## Search among crystals that contain iodine for a target mean nearest-neighbour distance

Candidates are taken from 11 crystals that contain iodine and calculated one by one with GPAW at the PBE level, until one has a mean nearest-neighbour distance within 0.03 Å of 2.68 Å. The candidates and their known mean atomic mass:

| candidate | structure | mean atomic mass (u) |
|---|---|---|
| Li4AsI | I4/mmm | 38.26 |
| Mn2PI | Cm | 66.94 |
| K2ReI4Cl2 | I4/mmm | 93.66 |
| Na2SnI3Br3 | Fmm2 | 87.23 |
| Cs2SnICl5 | I4mm | 76.52 |
| CaMgPI | R3m | 55.56 |
| Mg4PI5 | P-62m | 76.27 |
| CsI3 | Pnma | 128.40 |
| ZnAl2P2I2 | C2 | 62.16 |
| CsRbLi4I6 | C2/m | 83.96 |
| Sr2TlAsI2 | P-6m2 | 118.06 |

Among crystals that contain iodine, a higher mean atomic mass has mostly gone with a larger mean nearest-neighbour distance in earlier results, and the search uses this.

First calculated: Cs2SnICl5, with a mean nearest-neighbour distance of 2.83 Å. Too high. Next candidate with a lower mean atomic mass: ZnAl2P2I2 (62.16 u), result 2.44 Å. A straight line through the last two results puts the target at a mean atomic mass of about 71.00 u. Of the candidates left, Mn2PI comes nearest, at 66.94 u, and it gives 2.46 Å. The result falls short of the target. The next choice, Mg4PI5, has a higher mean atomic mass of 76.27 u and gives 2.69 Å. Search complete: this crystal meets 2.68 Å.